The task is to find the biaxial strain in the (001) plane at which the mean nearest-neighbour distance of In3AsP2 (Cm) reaches 2.5968 Å, within 0.0020 Å. Calculations with PBE in SIESTA answer it. Only -3, -2, -1 and 0 % can be used. Other settings are not available for runs.

First run: at 0 %, the value is 2.6061 Å. So far the result is too high. Since stretching a crystal usually moves its atoms apart, the search moves to -1 %. That run gives 2.5955 Å. This lies within the tolerance. The search took two runs. Interpolated between the runs, the value would be exactly 2.5968 Å at about -0.88 %.